### Crystals of space group P4/mmm with a given shear modulus

Which of 9 crystals of space group P4/mmm has a shear modulus of 127.7 GPa, within 5.0 GPa? The shear modulus is calculated for one candidate at a time with PBEsol in VASP. The table lists the mean nearest-neighbour distance of each candidate as obtained in earlier calculations.

| candidate | mean nearest-neighbour distance (Å) |
|---|---|
| TiRu6Mo | 2.68 |
| Cu5Ag | 2.52 |
| NiAuSn4 | 2.75 |
| CsPbBrCl2 | 3.07 |
| HfCo2Si | 2.46 |
| RbAg3IBrCl2 | 2.89 |
| Al4Co2NiPt | 2.48 |
| AgIr3 | 2.68 |
| ReWO6 | 1.88 |

Earlier results for crystals of space group P4/mmm show that those with a larger mean nearest-neighbour distance mostly have a lower shear modulus, which guides the choice of candidates.

1. Starting with NiAuSn4, the result is 13.1 GPa.
2. To raise the result, ReWO6, with a smaller mean nearest-neighbour distance of 1.88 Å, is calculated next: 129.2 GPa.

This crystal is therefore the one sought, and the search ends.